### Picking one of the crystals that contain magnesium to match a density

Question: which of 8 crystals that contain magnesium has a density of 3.803 g/cm³, within 0.060 g/cm³? Density was calculated one candidate at a time with rigid-ion Morse in LAMMPS 22 Jul 2025. Mean atomic mass is available for all candidates beforehand:

```
candidate         structure  mean atomic mass (u)
MgSiO3                 Imm2                  20.1
BaMg3O4               Pm-3m                  34.3
MgCoO2               Pmc2_1                  28.8
Mg2TiO4              P4_122                  22.9
MgSnO3     cubic perovskite                  38.2
Mg4Zn3O7                 Cm                  29.0
Mg4SiSnO8              P3m1                  26.6
MgZn4O5                Imm2                  36.6
```

For crystals that contain magnesium, previous results show a trend: higher mean atomic mass, mostly higher density. The choice of candidates follows it.

1. First candidate: Mg2TiO4, with a density of 3.466 g/cm³.
2. That is below target. Next is MgCoO2, with a higher mean atomic mass of 28.8 u. Result: 3.980 g/cm³.
3. A straight line through the last two results puts the target at a mean atomic mass of about 26.8 u. The closest remaining candidate is Mg4SiSnO8 (26.6 u), which gives 3.785 g/cm³.

That is close enough to 3.803 g/cm³ to be within the tolerance, so this crystal is the one sought.